We search for the biaxial strain in the (001) plane that brings the mean nearest-neighbour distance of ScZrGa2 (Pmmm) to 2.905 Å. The tolerance is 0.003 Å. All runs use PBEsol in VASP. The runs are limited to -2, -1, 0, +1 and +2 %.

The first run, at −2 %, gives 2.879 Å.

The value so far is too low. We know that stretching a crystal usually moves its atoms apart. This points to 0 % as the next setting. It gives 2.904 Å.

The result lies within the tolerance. No further runs are needed.